The question to be answered is at which strain along [001] under uniaxial stress the transverse strain of YSc2InN4 (P2/m) reaches 0.228 %, within 0.020 %. It is answered by calculations with PBE in VASP. Only a limited set of settings is available for the calculations, namely -1, -0.5, +0.5 and +1 %.

The first run, at +1 %, gives −0.213 %.

It is known that a crystal that is stretched in one direction usually shrinks across it. With the current value too low, the setting is therefore moved to +0.5 %, and −0.108 % is obtained.

The linear estimate from the last two runs is about −1.10 %. Since −1 % is the nearest available setting, it is chosen, and it gives 0.221 %.

The result agrees with the target within the tolerance, so the search is stopped after three runs.